# The change in volume per atom of SiGeSn2 (P-4m2) as the pressure is varied

We want to know the pressure for which the change in volume per atom of SiGeSn2 (P-4m2) comes to -2.21 % within 0.30 %. Calculations with r2SCAN+SOC, carried out in VASP 6.6.1, will tell us. The set of possible settings is fixed: runs can be made at 1.5, 3, 4.5 and 6 GPa, but not at any other value.

The first calculation, at 3 GPa, yields -4.38 %. That is below the target, but one point is not enough to know in which direction to move. A second run at 4.5 GPa gives -6.22 %. A straight line through the last two runs reaches the target at about 1.2 GPa. The nearest available setting is 1.5 GPa, and it gives -2.32 %. Since the value now falls within the tolerance, no further runs are needed, and the search finishes after three runs.